For LiIn2BiSe2 (I-4m2), find the share of Se replaced by S that gives a lattice parameter c of 17.81 Å, to within 0.05 Å. You compute each setting with r2SCAN in the unnamed code. For this task, you pick your runs from 0, 25, 50, 75 and 100 % and from nothing else.

A first calculation at 50 % gives 17.71 Å.

The value is below the target. A single run gives no direction, so you try 0 % next and get 18.18 Å.

The target lies between the results at 0 % and 50 %, so the next run uses 25 %, between the two. It gives 17.96 Å.

No setting reaches the target of 17.81 Å. The neighbouring settings 25 % and 50 % give results on either side of it, but neither lies within the tolerance. The closer one is 50 %, with 17.71 Å. A straight line between the two results crosses the target at about 40 %.